For MnCdSe2 (R-3m), we seek the biaxial strain in the (0001) plane that yields a maximum atomic spin moment of 4.203 μB to within 0.006 μB, by means of PBEsol calculations in VASP 6.6.1. No settings other than -2.4, -1.2, 0, +1.2 and +2.4 % were included in the calculations.

The search begins at 0 %, where the value is 4.182 μB. This falls short of the target, and a single run does not indicate the direction of change, so a second run is performed at +2.4 %, giving 4.224 μB.

A linear estimate based on the last two runs places the target near +1.2 %. The closest setting available is +1.2 %, which yields 4.206 μB. This value meets the target within the tolerance, and no further calculations are required.